This section describes a search for the biaxial strain in the (001) plane that brings the band gap of Rb3KNi2O4 (Amm2) to 1.856 eV, with a tolerance of 0.008 eV. All runs use r2SCAN in the unnamed plane-wave code. Relaxed structures from PBE served as input for the calculations reported here. Runs are possible at the following settings only: -2.4, -1.2, 0, +1.2 and +2.4 %.

The first run is made at -1.2 % and gives 1.776 eV. As the value falls short of the target and the direction of change is not yet known, a further run at -2.4 % is carried out. It yields 1.728 eV.

The last two runs are joined by a straight line, which meets the target at roughly +0.8 %. A run at +1.2 %, the nearest available setting, yields 1.857 eV. With this result inside the tolerance, the search is complete after three runs.

The runs described in this section are collected below in the sequence in which they were made.

\begin{tabular}{lr}
\hline
strain (\%) & band gap (eV) \\
\hline
-1.2 & 1.776 \\
-2.4 & 1.728 \\
1.2 & 1.857 \\
\hline
\end{tabular}